Searching crystals that contain oxygen for a target density

Using r2SCAN in the unnamed plane-wave code, we calculate the density of 12 crystals that contain oxygen one by one until we find a value within 0.2 g/cm³ of 6.5 g/cm³. The mean atomic mass is already known for every candidate and is listed below.

```
candidate      structure  mean atomic mass (u)
NiSb2O6            P-31m                 44.25
SiGeO4              P6_3                 27.45
Ca2In2O5            C2/c                 43.31
Sr2TiRuO6           I4/m                 42.02
ScAlO3              R-3c                 23.99
Ca2In2O5          I4/mmm                 43.31
LaHfAlPbO6         F-43m                 64.76
Li2NbBiO6           P4/m                 41.18
YSc2Cu3O6           C2/m                 38.79
LuAl2BiO6         P4/mmm                 53.39
Ba2HfTaO6          Fm-3m                 73.01
Ba2Fe2Se2Cl2O     I4/mmm                 70.13
```

In earlier results for crystals that contain oxygen, candidates with a higher mean atomic mass mostly showed a higher density. That trend guides the selection here. Starting with LaHfAlPbO6, we obtain 8.7 g/cm³. To bring the value down toward the target, we try a lower mean atomic mass. NiSb2O6, at 44.25 u, gives 6.5 g/cm³. That result is within the tolerance, so this crystal is the one sought.